GaInTe2 (I222): vary pressure until the lattice parameter c is 8.0002 Å (tolerance 0.0300 Å). Calculated with MACE-MPA-0 using MACE. Runs are available only at 0, 1, 2, 3 and 4 GPa.

Run 1, at 0 GPa: 8.4170 Å. Value so far is too high. Since pressure usually shortens the lattice parameters, the next setting is 2 GPa, which gives 8.1172 Å. Estimate by straight line: 2.8 GPa. Next run at 3 GPa: 7.9947 Å. That meets the tolerance. No further runs needed.